### Finding the biaxial strain in the (001) plane that gives MgZnO2 (P4/mmm) a set density

The task was to find the biaxial strain in the (001) plane that brought the density of MgZnO2 (P4/mmm) to 5.315 g/cm³, within 0.009 g/cm³. Calculations were done with PET-OMAD-S in UPET. The available runs covered -0.75, 0, +0.75 and +1.5 % and no other settings.

At +1.5 %, the first result was 5.200 g/cm³. So far the value had been too low. As stretching a crystal usually lowers its density, the search continued at 0 %, where the result was 5.290 g/cm³. Following a straight line through the previous two runs to about -0.42 %, we ran at the nearest setting, -0.75 %, and obtained 5.335 g/cm³. No available setting reached the target of 5.315 g/cm³ within the tolerance. It lay between the results for the neighbouring settings -0.75 % and 0 %, of which -0.75 % was closer at 5.335 g/cm³. Drawing a straight line between the two gave about -0.42 %.